Screening crystals that contain bromine for a chosen maximum zone-centre phonon frequency without LO shift

Among 9 crystals that contain bromine, I want the one whose maximum zone-centre phonon frequency without LO shift comes to 365.6 cm⁻¹ within 10.0 cm⁻¹. The maximum zone-centre phonon frequency without LO shift is calculated with PBEsol in VASP, candidate by candidate.

For each candidate the volume per atom is already known from earlier calculations, as follows.

| candidate | structure | volume per atom (Å³) |
|---|---|---|
| NaAgIBr | R3m | 27.2 |
| Sr2BBrN2 | R-3m | 21.2 |
| Ag2IBr | R3m | 31.2 |
| Cs2Ge2Br3Cl3 | Cm | 31.9 |
| KBrF4 | I4/mcm | 17.6 |
| CsPbIBrCl | Pmmm | 41.5 |
| Na3BrCl2 | P-3m1 | 23.2 |
| Cs2ZrBr6 | Fm-3m | 35.0 |
| RbAlBr4 | P2_1/c | 30.6 |

For crystals that contain bromine, earlier results suggest that the maximum zone-centre phonon frequency without LO shift is mostly lower where the volume per atom is larger. I pick candidates on that basis.

1. The first crystal I calculate is Cs2Ge2Br3Cl3, with a maximum zone-centre phonon frequency without LO shift of 245.6 cm⁻¹.
2. Too low, so next a crystal with a smaller volume per atom: RbAlBr4, at 30.6 Å³. It gives 364.6 cm⁻¹.

This is the crystal I was looking for, and the search ends after two runs.